The maximum zone-centre phonon frequency without LO shift of crystals that contain cadmium and how to select by it

The task is to pick from 13 crystals that contain cadmium the one whose maximum zone-centre phonon frequency without LO shift comes within 7.00 cm⁻¹ of 240.73 cm⁻¹. Calculations with rev-vdW-DF2 in CP2K are run for one candidate at a time. The mean nearest-neighbour distance of every candidate is already known from earlier calculations, and the values are collected in the following table.

| candidate | mean nearest-neighbour distance (Å) |
|---|---|
| Cd4Se3S (P-43m) | 2.6194 |
| CdHg2 (I4/mmm) | 3.1773 |
| CdZnS2 (P-4m2) | 2.4173 |
| ZnCd3S4 (P3m1) | 2.4827 |
| CdF2 (fluorite) | 2.3608 |
| YCd3 (Fm-3m) | 3.0974 |
| Hf2Cd (I4/mmm) | 3.0582 |
| Cd3Pd2 (P-3m1) | 2.7650 |
| ZnCd3Se4 (P3m1) | 2.6061 |
| CdGeP2 (I-42d) | 2.4237 |
| Cd2SeS (P-4m2) | 2.6008 |
| TaCdSe2 (P-6m2) | 2.7001 |
| Cd2TeSe (P-4m2) | 2.7411 |

For crystals that contain cadmium, earlier results indicate that mean nearest-neighbour distance and maximum zone-centre phonon frequency without LO shift mostly run against each other. A larger mean nearest-neighbour distance tends to mean a smaller value of maximum zone-centre phonon frequency without LO shift, and we let this steer the search. Beginning with Cd2TeSe, we find 163.39 cm⁻¹. We are below the target and therefore move to a smaller mean nearest-neighbour distance. For ZnCd3S4, at 2.4827 Å, we find 315.05 cm⁻¹. If the last two results are joined by a straight line, the target falls at a mean nearest-neighbour distance of about 2.6093 Å. The remaining candidate closest to this is ZnCd3Se4, with 2.6061 Å, and we find 204.63 cm⁻¹. A straight line through the last two results puts the target at a mean nearest-neighbour distance of about 2.5658 Å. Of the candidates left, Cd2SeS comes nearest with 2.6008 Å, and it gives 241.49 cm⁻¹. The result meets the condition, so this is the crystal sought, found after four runs.